## Looking through crystals that contain vanadium for a suitable transverse speed of sound

This part looks for a crystal among 11 crystals that contain vanadium whose transverse speed of sound is 2.527 km/s, with a tolerance of 0.060 km/s. Candidates are calculated one after the other with MACE-MPA-0, using MACE.

From previous calculations, the volume per atom is known for all of the candidates. These values are collected in the table.

| candidate | volume per atom (Å³) |
|---|---|
| RbVF3 (cubic perovskite) | 15.563 |
| Zr4VCr2N7 (C2/m) | 10.871 |
| V2MnFe (P4/mmm) | 11.782 |
| VCoNiRuSi8 (Cm) | 14.093 |
| V3Co2NiSi3 (P3m1) | 13.653 |
| HfV2NiSi4 (Pm) | 13.705 |
| VGa2 (P6_222) | 15.043 |
| VCrO3 (R32) | 10.481 |
| TaVC2 (P4/mmm) | 10.196 |
| Sr2VAsO6 (P4/mmm) | 12.181 |
| VCo2NiSi2 (P2_1/m) | 11.501 |

For crystals that contain vanadium, previous calculations suggest that a larger volume per atom usually goes together with a smaller value of the transverse speed of sound. The search made use of this trend. For the first candidate, V2MnFe, the calculated transverse speed of sound is 3.565 km/s. The result lies above the target, so VGa2 is tried next, as its volume per atom is larger (15.043 Å³). It gives 2.487 km/s. With this value inside the tolerance, this crystal is the one that was looked for.